The biaxial strain in the (0001) plane at which GaSb (wurtzite) attains a specified maximum zone-centre phonon frequency without LO shift

The aim is to find the biaxial strain in the (0001) plane at which GaSb (wurtzite) attains a maximum zone-centre phonon frequency without LO shift of 218.67 cm⁻¹ (tolerance 0.60 cm⁻¹). Calculations with PBEsol in GPAW are used to answer this. Results can be obtained at -1, -0.5, 0, +0.5 and +1 %. Intermediate or additional settings are not available.

A first calculation is made at 0 %, with the result 223.31 cm⁻¹.

Since the value is too high and the direction is not yet known, +1 % is tried next. The result is 217.34 cm⁻¹.

Since the target falls between the values at 0 % and +1 %, the next run is made at +0.5 %, between them, and yields 220.28 cm⁻¹.

Although the target of 218.67 cm⁻¹ lies between the results for the neighbouring settings +0.5 % and +1 %, neither is within the tolerance. The closest result belongs to +1 %, namely 217.34 cm⁻¹. By linear interpolation, the target would be reached at approximately +0.77 %.